A computational search of crystals of space group P4/mmm for a specified density of states near the Fermi level

Among 10 crystals of space group P4/mmm, the aim is a density of states near the Fermi level of 0.47 states/eV per atom (tolerance 0.02 states/eV per atom). Candidates are calculated one by one using r2SCAN in Quantum ESPRESSO 7.5. The structures used here were obtained from an earlier relaxation with PBE.

Each candidate's mean atomic mass, known in advance, is given in the table.

| candidate | mean atomic mass (u) |
|---|---|
| RhRe | 144.6 |
| IrRu | 146.6 |
| Mn2CoPd | 68.8 |
| Sr2TiRuO6 | 42.0 |
| TaNb2Ru3 | 111.7 |
| CsRb | 109.2 |
| MnAl | 41.0 |
| Nb2SiC | 56.5 |
| Zn2Al3Ni5 | 50.5 |
| NbCo2Ni | 67.4 |

Prior data on crystals of space group P4/mmm link a higher mean atomic mass with a higher density of states near the Fermi level in most cases. This relation directs the search.

Starting with CsRb, we obtain a density of states near the Fermi level of 0.89 states/eV per atom. Since the value lies above the target, we choose Zn2Al3Ni5, a crystal with a lower mean atomic mass (50.5 u). It returns 0.47 states/eV per atom. This is the crystal sought, and the search ends after two runs.